### Search over biaxial strain in the (001) plane for a target volume per atom of Sc5AlN6 (C2/m)

Target: a volume per atom of 10.74 Å³ (within 0.03 Å³) for Sc5AlN6 (C2/m). The biaxial strain in the (001) plane is varied and each setting is calculated with SevenNet-0 in SevenNet 0.13.0. Calculations are available only at -2, -1, 0, +1 and +2 %.

The search begins at 0 % with a result of 11.01 Å³.

The last result is too high. As stretching a crystal usually gives it more volume, the next candidate is -2 %, whose run gives 10.75 Å³.

This value is close enough to 10.74 Å³, so no further runs are needed. Total: two runs.